We want to find the strain along [11-20] under uniaxial stress at which In3Ni2 (P-3m1) has a transverse strain of 0.267 %, to within 0.050 %, using PBEsol calculations in the unnamed code. Calculations are available only at the following settings: -1.6, -0.8, +0.8 and +1.6 %.

We begin at +0.8 % and obtain -0.239 %.

The value so far is too low. Since a crystal that is stretched in one direction usually shrinks across it, the next setting to try is -1.6 %, which gives 0.512 %.

The last two runs, joined by a straight line, suggest about -0.82 %. We therefore try -0.8 %, the nearest available setting, which gives 0.251 %.

This is within the tolerance, so the search ends here after three runs.